The question addressed here is at which biaxial strain in the (001) plane the mean nearest-neighbour distance of ScN (rock salt) comes to 2.214 Å, allowing a deviation of 0.003 Å. Calculations with PBE, run in SIESTA 5.4.2, are used to answer it. Because runs are possible only at -3, -2, -1 and 0 %, any setting outside this list lies beyond what the data set can address.

Starting at 0 %, the value obtained is 2.258 Å.

The result up to here was too high. Given that stretching a crystal usually moves its atoms apart, the appropriate next setting was −2 %, and it gave 2.213 Å.

The result falls within the tolerance around the target 2.214 Å, which ended the search after two runs.

An interpolation between the runs places the setting for exactly 2.214 Å at about −1.96 %.